Looking through films with (001) faces for the electron affinity we are after

The goal is an electron affinity of 3.8 eV, within 0.1 eV. The candidates are 12 films with (001) faces. We compute them one by one using r2SCAN in GPAW. First, the known values. Earlier calculations give each candidate's band gap, as listed here.

```
candidate      crystal structure                     film  band gap (eV)
YNbO4(001)                  P2/c                   10.5 Å           3.94
SnS2(001)                  Fd-3m                    5.3 Å           1.60
Na3SbS4(001)               I-43m                    7.1 Å           2.69
CsGaS2(001)                 C2/c                    8.3 Å           3.19
BaCl2(001)                  Pnma                   18.7 Å           5.68
AgCl(001)              rock salt                    8.2 Å           1.63
HfMoN2O2(001)               C2/m                   13.0 Å           1.43
TiO2(001)                   Pnma                   18.1 Å           3.05
RbF(001)               rock salt                   17.2 Å           5.70
SrTe(001)                      –  13 Å, Sr at the surface           2.31
InCl(001)                   Cmcm                   20.3 Å           1.74
PdPtAs4(001)              P2_1/c                    6.0 Å           0.28
```

We can lean on earlier results for films with (001) faces. In those, the electron affinity is mostly smaller where the band gap is larger. So we pick candidates with that in mind. First up is SnS2(001), which gives 4.6 eV. Too high. We move to Na3SbS4(001), whose band gap is larger at 2.69 eV. That gives 4.0 eV. A linear estimate from the last two points says the band gap should be about 3.05 eV. The closest remaining candidate is TiO2(001), with 3.05 eV. Its result is 3.8 eV. That result falls inside the tolerance. The search ends here with this crystal, after three runs.